**Selection of a crystal by volume per atom from crystals that contain barium**

The task was to identify which of 9 crystals that contain barium has a volume per atom of 25.702 Å³ within 1.000 Å³. The volume per atom was computed successively for individual candidates with r2SCAN in VASP. For all candidates, the mean atomic mass is known in advance, as listed below.

```json
[
  {"candidate": "Ba2ZrTiO6 (Pmm2)", "mean atomic mass (u)": 51},
  {"candidate": "BaCaWPbO6 (I-4)", "mean atomic mass (u)": 66},
  {"candidate": "BaSrSn (half-Heusler)", "mean atomic mass (u)": 115},
  {"candidate": "CsBaI3 (Cmcm)", "mean atomic mass (u)": 130},
  {"candidate": "BaCa3Pd2O6 (C2)", "mean atomic mass (u)": 47},
  {"candidate": "BaSr2Zr2SnO9 (Cmmm)", "mean atomic mass (u)": 51},
  {"candidate": "Ba3ZrSn2O9 (P4/mmm)", "mean atomic mass (u)": 59},
  {"candidate": "BaSrF4 (P4/nmm)", "mean atomic mass (u)": 50},
  {"candidate": "BaAg2Se2 (I4/mmm)", "mean atomic mass (u)": 102}
]
```

For crystals that contain barium, earlier results indicate that the volume per atom is mostly larger where the mean atomic mass is higher. The search made use of this relation.

The search started with Ba2ZrTiO6, whose volume per atom comes out as 13.995 Å³. The value lies below the target. The next candidate, BaCaWPbO6, has a higher mean atomic mass of 66 u and gives 14.544 Å³. With the value below the target, the search moved to BaAg2Se2, a crystal with a higher mean atomic mass (102 u), which gives 25.039 Å³. As this value matches the target within the tolerance, the search ends with this crystal, after three runs in total.